### Strain along [001] under uniaxial stress and the density of Nb2O5 (C2/m)

Calculations with vdW-DF3-opt1 in Quantum ESPRESSO 7.5 show at which strain along [001] under uniaxial stress the density of Nb2O5 (C2/m) comes to 4.476 g/cm³, within 0.005 g/cm³. Only the settings -1.2, 0, +1.2 and +2.4 % are available for runs.

A first run at 0 % gives 4.511 g/cm³.

A value that is too high calls for a change of setting. Since stretching a crystal usually lowers its density, the change went toward +1.2 %. This gave 4.476 g/cm³.

This matches the target within the tolerance, so the search ends after two runs.